Among 16 crystals that contain aluminium, we looked for a minimum direct gap of 1.458 eV, within 0.100 eV. The minimum direct gap was computed with PBEsol in VASP 6.6.1 for one candidate at a time. The candidates and their mean nearest-neighbour distance, taken from earlier calculations, are given below.

| candidate | structure | mean nearest-neighbour distance (Å) |
|---|---|---|
| Sc2AlGaN4 | Cm | 2.106 |
| MgHfAl4N6 | Cm | 1.911 |
| MgAl2Ga2CdO8 | Imm2 | 1.956 |
| CaHfAl2O6 | R32 | 1.929 |
| YAl5N6 | P2/m | 2.037 |
| AlCd2AuSe4 | I-42m | 2.489 |
| AlB2N3 | Cmc2_1 | 1.629 |
| MgAl2Se4 | spinel | 2.547 |
| Al5Sb2P3 | R3m | 2.427 |
| Y4AlGa3N8 | P3m1 | 2.042 |
| AlGa3P4 | I-42m | 2.357 |
| Al2Ga5As6P | R3m | 2.432 |
| AlGa2InAs2P2 | Pm | 2.423 |
| Li2AlRhO4 | P-3m1 | 1.823 |
| Sc3Al3Ga2N8 | P3m1 | 1.951 |
| Y3AlCdS7 | P6_3 | 2.487 |

For crystals that contain aluminium, earlier results show that the minimum direct gap is mostly smaller where the mean nearest-neighbour distance is larger. The search made use of this. We began with Al5Sb2P3, which gives 0.538 eV. The value is too low. The next candidate, Sc2AlGaN4, has a smaller mean nearest-neighbour distance of 2.106 Å and gives 1.440 eV. Its value matches 1.458 eV within the tolerance, so this crystal is the one we looked for.